## Search over biaxial strain in the (100) plane for a specified strain normal to the plane of CuSbS2 (Pnma)

We require the biaxial strain in the (100) plane that brings the strain normal to the plane of CuSbS2 (Pnma) to -1.3 % (tolerance 0.2 %). Runs were made with VASP at the PBEsol level. For this study, calculations are possible at -2.4, -1.2, +1.2 and +2.4 % and at no other setting.

A first calculation at -2.4 % yields 1.7 %. The value so far is too high. Since a crystal that is stretched in a plane usually gets thinner across it, the next setting is -1.2 %, on the side this indicates. It gives 0.8 %. On a linear estimate the target lies at roughly +1.6 %, so the next run was at +1.2 %. It gives -0.7 %. Drawing a straight line through the two most recent results puts the target near +2.2 %. At +2.4 %, the closest available setting, the result is -1.3 %. The value falls within tolerance, which concludes the search after four runs.

A complete record of the runs, in order of execution, is given in the table below.

<table>
<tr><th>strain (%)</th><th>normal strain (%)</th></tr>
<tr><td>-2.4</td><td>1.7</td></tr>
<tr><td>-1.2</td><td>0.8</td></tr>
<tr><td>1.2</td><td>-0.7</td></tr>
<tr><td>2.4</td><td>-1.3</td></tr>
</table>